## Finding a crystal with a given mean nearest-neighbour distance among crystals that contain calcium

Suppose we want a crystal with a mean nearest-neighbour distance of 3.03 Å, give or take 0.05 Å, among 16 crystals that contain calcium. We calculate the mean nearest-neighbour distance of the candidates one by one with PBEsol, using VASP. Here are the candidates with their mean atomic mass, which is known in advance.

\begin{tabular}{lrr}
\hline
candidate & structure & mean atomic mass (u) \\
\hline
Ca3SbP & Pmm2 & 55 \\
SrCaF4 & R-3m & 34 \\
CaMgO2 & Pmn2\_1 & 24 \\
CaAg2Pt3 & Cmmm & 140 \\
Ca6SiSnO2 & Fm-3m & 42 \\
Ca2AsP5 & Cm & 39 \\
CaN2 & I4/mmm & 23 \\
CaZn2AsP & P2/m & 55 \\
CaPtO2 & R-3m & 67 \\
Na2CaSnO4 & C2/m & 34 \\
Na2CaSe2 & Ibam & 49 \\
Ca2GaPb & Amm2 & 89 \\
SrCa2BiN & P4/mmm & 78 \\
CaZnO2 & P-6m2 & 34 \\
Ca3Ag3SbP2 & P-6 & 70 \\
CaSO4 & F-43m & 23 \\
\hline
\end{tabular}

For crystals that contain calcium, earlier results show that the mean atomic mass and the mean nearest-neighbour distance mostly rise together, so that a higher mean atomic mass goes with a larger mean nearest-neighbour distance. We used this trend to pick the next candidate.

The calculation for Ca6SiSnO2, the first candidate, gives 2.56 Å.

That lies below the target, so we move to SrCa2BiN, which has a higher mean atomic mass of 78 u. The calculation gives 2.67 Å.

We need to bring the value up, so the next crystal should have a higher mean atomic mass. We pick Ca2GaPb (89 u) and get 3.01 Å.

This crystal fulfils the target of 3.03 Å. It is the one we were looking for, found after three runs.